# A search among crystals that contain carbon for a given shear modulus

Which of 10 crystals that contain carbon has a shear modulus of 89 GPa, within 7 GPa? To find out, we calculate the shear modulus for one candidate after another with MACE-MPA-0 in MACE.

From previous calculations we already know the formation energy of each candidate. These values are listed here.

| candidate | structure | formation energy (eV/atom) |
|---|---|---|
| WMoGeC | P3m1 | 0.0599 |
| Ti3InC | Pm-3m | -0.5523 |
| Ga2CS | R3m | -0.0095 |
| Si4Ge2SnC | Cm | 0.2600 |
| AlCdNi6C2 | P4/mmm | -0.1142 |
| HfTa2C3 | P-3m1 | -0.8156 |
| Si3Ge3SnC | Cm | 0.2034 |
| GeSn3C2 | Imm2 | 0.6088 |
| GePb4C3 | P-43m | 1.1920 |
| HfNbC2 | Fd-3m | -0.8144 |

For crystals that contain carbon, earlier results suggest that the formation energy and the shear modulus mostly move in opposite directions, so those with a higher formation energy tend to have a lower shear modulus. This guides the choice.

The first candidate is AlCdNi6C2, and its shear modulus comes out as 63 GPa. Below target. A candidate with a lower formation energy is taken: HfNbC2, formation energy = -0.8144 eV/atom, giving 193 GPa. Because the result is too high, we choose Ti3InC next, whose formation energy of -0.5523 eV/atom is higher. Its value is 77 GPa. The search is closed without a match. In the course of three runs, the computed results and the search rule together indicated that the crystal we want should have a formation energy between -0.8144 eV/atom and -0.5523 eV/atom, yet none of the candidates still left to try has a formation energy in that span. The closest we came was with Ti3InC, at 77 GPa.